**Work function of NbN (WC type) as a function of thickness of a film with (11-20) faces**

Runs with PW91 in GPAW are used to find the thickness of a film with (11-20) faces at which NbN (WC type) reaches a work function of 4.11 eV. A deviation of up to 0.01 eV is accepted. Structure relaxation was done separately, with PBE. We can run at 4.4, 5.9, 7.4 and 8.9 Å. No other settings are possible.

The search begins with a run at 7.4 Å, which gives 4.09 eV.

The value is too low. With one point the direction is unclear. At 5.9 Å, the second run gives 4.05 eV.

Wrong direction. The next run goes to the other side, at 8.9 Å, and yields 4.11 eV.

This falls within the tolerance of the target value, 4.11 eV. The search ends after three runs.